Target: an effective hole mass of 0.666 mₑ ± 0.040 mₑ, sought among 9 crystals that contain magnesium. Each candidate is a separate r2SCAN calculation in VASP.

The table below lists the band gap of each candidate, taken from earlier calculations.

| candidate | band gap (eV) |
|---|---|
| MgAl2Ga2CdO8 (Imm2) | 3.5 |
| MgSc2SnO6 (Imm2) | 2.1 |
| La2MgTiO6 (R-3) | 3.7 |
| Mg2GeSnO4 (Cm) | 2.0 |
| Mg2ZnCd2HgTe6 (C2) | 1.4 |
| BaCaMg4P4 (P2/m) | 1.6 |
| Ca2Mg4Bi3As (P3m1) | 1.0 |
| Mg3Te2S (C2/m) | 0.9 |
| Mg2Hg3Te4Se (Imm2) | 0.5 |

The choice was guided by earlier results for crystals that contain magnesium: where the band gap is larger, the effective hole mass is mostly larger as well.

1. First candidate: Mg3Te2S, 0.352 mₑ.
2. Too low. Moving to a larger band gap, the search takes BaCaMg4P4, at 1.6 eV, which returns 0.423 mₑ.
3. With the result too low, the next choice is Mg2GeSnO4, which has a larger band gap (2.0 eV). The calculation gives 0.791 mₑ.

The search was closed at this point. Its rule, together with the values found so far, narrows the band gap of the crystal sought to between 1.6 eV and 2.0 eV. None of the candidates still untried lies within that range, and the closest result remains Mg2GeSnO4's, at 0.791 mₑ.